Using Quantum ESPRESSO 7.5 with PBE, we change the biaxial strain in the (0001) plane for Na2LiSbO4 (P-6m2) until its density lies within 0.01 g/cm³ of 3.60 g/cm³. The available settings are -1, -0.5, 0, +0.5 and +1 %, and no others.

At 0 %, the first result is 3.65 g/cm³. So far the result is too high, and stretching a crystal usually lowers its density. The search therefore moves to +1 % and obtains 3.60 g/cm³. That meets the target 3.60 g/cm³ within the tolerance. Search complete after two runs.